# Adjusting the biaxial strain in the (001) plane to obtain a chosen volume per atom for SiSn3O8 (C2/m)

To find out at which biaxial strain in the (001) plane the volume per atom of SiSn3O8 (C2/m) equals 10.96 Å³ to within 0.01 Å³, a series of PBEsol calculations was run in VASP 6.6.1. Only the settings -1, -0.5, 0, +0.5 and +1 % were available for the runs.

The search begins at 0 %, where the result is 11.00 Å³. Physics gives a clear hint here: stretching a crystal usually gives it more volume. With the value too high, the next setting to try was −0.5 %, and it produced 10.95 Å³. This is close enough to the target of 10.96 Å³, so the search ended after two runs.